Searching crystals that contain hafnium for a target bulk modulus

This page records a search among 11 crystals that contain hafnium for a bulk modulus of 106.9 GPa, with a tolerance of 6.0 GPa. Each candidate is calculated in turn with PET-MAD-S 1.6 in UPET.

From previous calculations, the formation energy of each candidate is as follows.

```
candidate,structure,formation energy (eV/atom)
Hf3Ge3N8,Imm2,-0.857
HfTiMo2N4,P2/m,-1.114
HfNbN2,Pmm2,-1.520
Hf3C2N,C2/m,-1.462
Zr2HfCN2,Cmcm,-1.712
Hf4CuAg,C2/m,-0.110
HfTiGe2,Amm2,-0.447
HfSi4GeN8,P1,-1.021
HfWSi4,C2/m,-0.290
ZrHf2NbN4,P-6m2,-1.795
Y2Hf3PC4,R3m,-0.921
```

Earlier results for crystals that contain hafnium show that those with a higher formation energy mostly have a lower bulk modulus, which guides the choice.

1. The search begins with ZrHf2NbN4, giving 230.9 GPa.
2. This is above the target, so we move to a crystal with a higher formation energy, namely HfTiGe2 (-0.447 eV/atom), which gives 118.9 GPa.
3. From a straight line through the last two results, the formation energy we want is about -0.303 eV/atom. The nearest remaining candidate is HfWSi4 (-0.290 eV/atom), giving 149.3 GPa.
4. For HfWSi4, the result moves away from the target, which the rule of thumb did not lead us to expect. Other factors besides the formation energy must play a part, so the search goes on. Since the value is too high, a crystal with a higher formation energy comes next. That is Hf4CuAg, at -0.110 eV/atom, and it yields 110.6 GPa.

This is the crystal in question, found after four runs.